## Looking through crystals that contain nitrogen for a set value of formation energy

We are looking for a crystal with a formation energy of -1.46 eV/atom, give or take 0.06 eV/atom, among 13 crystals that contain nitrogen. Each candidate is calculated in turn with PBE, using CP2K. Earlier calculations give the following values of mean nearest-neighbour distance for the candidates.

| candidate | structure | mean nearest-neighbour distance (Å) |
|---|---|---|
| CrN | P6_3/mmc | 2.02 |
| Hf3CN2 | P-3m1 | 2.26 |
| Y2AlGaN4 | Pm | 2.02 |
| Zr3VCN3 | Amm2 | 2.22 |
| ZrHf4N5 | I4/mmm | 2.26 |
| Y2Sc3N5 | I4/mmm | 2.25 |
| Hf3N2 | R3m | 2.25 |
| Al2Ga2AsN3 | Cm | 1.99 |
| Sc2GaInN4 | I4/mmm | 2.21 |
| YSc2InN4 | P2/m | 2.30 |
| ZrHf3SiCN2 | P1 | 2.19 |
| MgPbC2N4 | C2/m | 1.53 |
| GaInBN3 | P3m1 | 1.80 |

Previous results suggest that, for crystals that contain nitrogen, the formation energy is mostly lower where the mean nearest-neighbour distance is larger. Candidates are picked with this in mind.

First up is Y2Sc3N5, which gives -1.86 eV/atom. Since that is too low, CrN is run next for its smaller mean nearest-neighbour distance (2.02 Å). It gives -0.50 eV/atom. On a straight line through the last two results, the target would lie at a mean nearest-neighbour distance of roughly 2.18 Å. Among the remaining candidates ZrHf3SiCN2 comes closest, with 2.19 Å. It gives -1.22 eV/atom. Too high. Moving to a larger mean nearest-neighbour distance, we try Zr3VCN3 (2.22 Å), which gives -1.41 eV/atom. This is the crystal we were looking for, so the search stops here.